To find which of 9 crystals of space group R3m has an effective hole mass of 0.08 mₑ within 0.01 mₑ, I calculated the effective hole mass for one candidate at a time with PBE in VASP. The minimum direct gap of every candidate is available from previous calculations, listed below.

\begin{tabular}{lr}
\hline
candidate & minimum direct gap (eV) \\
\hline
Al3B2As3P2 & 0.6 \\
Al3In2As5 & 0.5 \\
Mg4Te2SeS & 1.6 \\
Ga4As3P & 0.4 \\
Ga5In2P7 & 0.8 \\
AlGa3As2P2 & 1.0 \\
Mg2Pb3Se2S3 & 0.8 \\
CdZnS2 & 1.3 \\
TaAu3Se3S & 0.9 \\
\hline
\end{tabular}

Earlier results for crystals of space group R3m show that those with a larger minimum direct gap mostly have a larger effective hole mass. That is a useful guide when choosing the next candidate.

The first candidate is Mg2Pb3Se2S3, and its effective hole mass comes out at 0.23 mₑ. Too high. A smaller minimum direct gap should help, so Ga4As3P is next, with a minimum direct gap of 0.4 eV, and it gives 0.07 mₑ. So this crystal is the one, found after two runs.